Search over share of Zn replaced by Mg for a target lattice parameter c in ZnO (wurtzite)

For ZnO (wurtzite), we vary the share of Zn replaced by Mg until the lattice parameter c matches 5.1601 Å within 0.0100 Å. All runs use PBE in VASP 6.6.1. The available settings are limited to 0, 16.7, 50, 83.3 and 100 %.

At 50 %, the first calculation yields 5.2379 Å.

This is too high, and a single run does not show which way to go, so we add a run at 100 %. It gives 5.1128 Å.

A linear estimate from the last two runs places the target near 81 %. We run the closest available setting, 83.3 %, and obtain 5.1651 Å.

This lies within the tolerance of the target, and the search ends here.